### Which of the crystals of space group Immm that contain nitrogen has the maximum zone-centre phonon frequency without LO shift we want

Here there are 8 crystals of space group Immm that contain nitrogen, and the goal is the one whose maximum zone-centre phonon frequency without LO shift comes to 643 cm⁻¹, within 5 cm⁻¹. Each candidate is calculated separately with PET-MAD-S 1.6, using UPET 0.3.1. Earlier calculations provide the mean nearest-neighbour distance for all of the candidates, collected in this table:

| candidate | mean nearest-neighbour distance (Å) |
|---|---|
| Hf2VCN2 | 2.20 |
| Zr4Hf3N7 | 2.26 |
| Ti2NbN3 | 2.11 |
| Al2GaN3 | 2.02 |
| Zr2HfCN2 | 2.28 |
| Hf3CN2 | 2.27 |
| Al2BN3 | 1.85 |
| YSc4N5 | 2.24 |

We lean on earlier results for crystals of space group Immm that contain nitrogen here, which show that those with a larger mean nearest-neighbour distance mostly have a lower maximum zone-centre phonon frequency without LO shift.

First up is Al2GaN3, which gives 649 cm⁻¹.

The result is too high, so a crystal with a larger mean nearest-neighbour distance comes next: Hf2VCN2, with a mean nearest-neighbour distance of 2.20 Å. It gives 686 cm⁻¹.

For Hf2VCN2 the rule of thumb fails, and the result drifts away from the target. So the mean nearest-neighbour distance isn't everything, and we carry on. We're above the target, so we pick Zr4Hf3N7, whose mean nearest-neighbour distance of 2.26 Å is larger. That gives 504 cm⁻¹.

A straight line through the last two results puts the target at a mean nearest-neighbour distance of about 2.21 Å. Among the candidates left, YSc4N5 comes nearest with 2.24 Å, and it gives 643 cm⁻¹.

So the search stops here, since this crystal is the one we were after, found after four runs.